# A crystal with the wanted bulk modulus among crystals of space group P6_3/mcm that contain silicon

We looked for a crystal with a bulk modulus of 230.4 GPa, give or take 3.0 GPa, among 8 crystals of space group P6_3/mcm that contain silicon. Candidates were calculated one by one with MACE-MPA-0 in MACE. Here is the formation energy for each candidate, taken from earlier calculations.

| candidate | formation energy (eV/atom) |
|---|---|
| Ti3W2Si3 | -0.5889 |
| Zr3Ta2Si3 | -0.7782 |
| Lu2Si3O9 | -3.2724 |
| Hf3W2Si3 | -0.6071 |
| Zr3Mo2Si3 | -0.7337 |
| Nb3W2Si3 | -0.4339 |
| In2Si3O9 | -2.4468 |
| Y2Si3O9 | -3.2579 |

Among crystals of space group P6_3/mcm that contain silicon, a higher formation energy has mostly gone with a higher bulk modulus in earlier results, and the search uses that as a guide.

A first calculation for Ti3W2Si3 gives a bulk modulus of 200.1 GPa.

That is too low, so next comes a crystal with a higher formation energy: Nb3W2Si3, at -0.4339 eV/atom. It gives 230.1 GPa.

This crystal is the one we were after, and the search ends.